Which of 11 crystals that contain nickel has a density of 5.332 g/cm³, within 0.200 g/cm³? The density is calculated for one candidate at a time, with PBE in VASP 6.6.1.

Each candidate's mean atomic mass is known beforehand, as listed below.

```
candidate                   mean atomic mass (u)
NiPt3Si4 (P4mm)                             94.5
TiNi3Si4 (Pmm2)                             42.0
NiSi (P4/mmm)                               43.4
Ti3NiSi4 (R3)                               39.3
SmNiC2 (Amm2)                               58.3
Ni2Ru (antifluorite)                        72.8
Ni3O (Cu3Au type)                           48.0
Al5Ni2Pd3 (P4/mmm)                          57.2
NbNiTe3 (cubic perovskite)                 106.9
NiCu5 (P4/mmm)                              62.7
NiPt3Si4 (R3)                               94.5
```

The search was guided by earlier results for crystals that contain nickel. In these, the density is mostly higher where the mean atomic mass is higher.

The first calculation, for SmNiC2, gives 7.319 g/cm³.

This exceeds the target. TiNi3Si4 is chosen next, since its mean atomic mass of 42.0 u is lower. The result is 5.424 g/cm³.

This crystal is therefore the one sought.